### Searching crystals of space group C2/m for a target band gap

The question here is which of 10 crystals of space group C2/m has a band gap of 1.7 eV, within 0.2 eV. The band gap is calculated with HSE06@PBE in GPAW, one candidate at a time. The structures used here are not relaxed with the same method. They were relaxed earlier with PBE+D3(BJ). The mean atomic mass of each candidate is already known and is listed below.

\begin{tabular}{lr}
\hline
candidate & mean atomic mass (u) \\
\hline
AlAgCl4 & 46.1 \\
CaMg2Cl6 & 33.5 \\
CaMgCl4 & 34.4 \\
GaIn2Se3 & 89.4 \\
InBiSe3 & 112.1 \\
ZnCd2Cl6 & 55.9 \\
AgPH2O2 & 28.8 \\
Zr2Cd2P3Cl3 & 60.7 \\
ZrHfO4 & 55.6 \\
Ga4GeSe8 & 75.6 \\
\hline
\end{tabular}

In earlier results for crystals of space group C2/m, the band gap was mostly smaller when the mean atomic mass was higher. The next candidate is chosen with this in mind.

We start with ZnCd2Cl6. Its band gap is 4.9 eV.

The value is too high, which points to a higher mean atomic mass. The next choice, GaIn2Se3 at 89.4 u, yields 1.4 eV.

Too low. Moving to a lower mean atomic mass, the search takes Ga4GeSe8, at 75.6 u, which returns 0.7 eV.

The result for Ga4GeSe8 moved away from the target, against the rule of thumb, so the mean atomic mass is not all that counts. The search continues. Since the value falls short of the target, Zr2Cd2P3Cl3 was taken next because of its lower mean atomic mass of 60.7 u. The result is 1.6 eV.

This crystal meets the target of 1.7 eV, and the search stops after four runs.